At which biaxial strain in the (001) plane does the volume per atom of HfNi2Si2 (I4/mmm) reach 13.113 Å³, within 0.020 Å³? We answer this with PBEsol calculations in VASP. In this exercise, calculations are limited to -1, 0, +1 and +2 %.

The calculation at 0 % comes out at 13.226 Å³. We move to -1 %, since the value so far is too high and stretching a crystal usually gives it more volume. This run gives 13.102 Å³. This is within the tolerance, so the search ends here. By interpolation, the setting for exactly 13.113 Å³ is about -0.91 %.